# The biaxial strain in the (0001) plane that gives Sn4Se3S5 (P3m1) a chosen band gap

This entry finds the biaxial strain in the (0001) plane at which the band gap of Sn4Se3S5 (P3m1) reaches 0.97 eV, within 0.01 eV. Calculations with GLLB-SC in GPAW 26.7.0 supply each value. A separate method, PBE+D3(BJ), supplies the relaxed crystal structures used here. Runs are possible at 0, +1, +2 and +3 % only.

The search begins at +2 %, which yields 1.07 eV. The result lies above the target. A second run at +1 % shows the direction and gives 0.97 eV. This lies within the tolerance, so the search stops here.